Adjustment of biaxial strain in the (0001) plane to reach a specified volume per atom for Zn3HgTe2S2 (P3m1)

This search addresses the biaxial strain in the (0001) plane at which Zn3HgTe2S2 (P3m1) attains a volume per atom of 25.09 Å³ (tolerance 0.04 Å³), using LAMMPS at the Stillinger-Weber level. No settings other than -3, -2, -1 and 0 % were available for the calculations.

The search is started at 0 %, where 25.38 Å³ is obtained.

The current value was too high. Given that stretching a crystal usually gives it more volume, a run at -2 % was carried out, and 24.85 Å³ was found.

A straight line through the last two runs reaches the target at about -1.1 %. The nearest available setting, -1 %, gives 25.11 Å³.

This result is within the tolerance, so the search was concluded.